Finding the pressure that sets the minimum direct gap of WMoS4 (P-6m2)

Which pressure brings the minimum direct gap of WMoS4 (P-6m2) to 1.598 eV? We accept results within 0.006 eV. Each run is done with GPAW at the PBE+D3(BJ) level. Only the settings 0, 1.5, 3 and 6 GPa are available for runs.

The search begins at 6 GPa, with a result of 1.660 eV. The opening run used one end of the settings. Its value is above what we want. Only the settings on one side can help now. With 1.5 GPa, the result is 1.566 eV. From a linear estimate, the target lies at about 3.0 GPa. We pick 3 GPa, the nearest available setting, and get 1.599 eV. The result falls within the tolerance. The search is done, with three runs in total.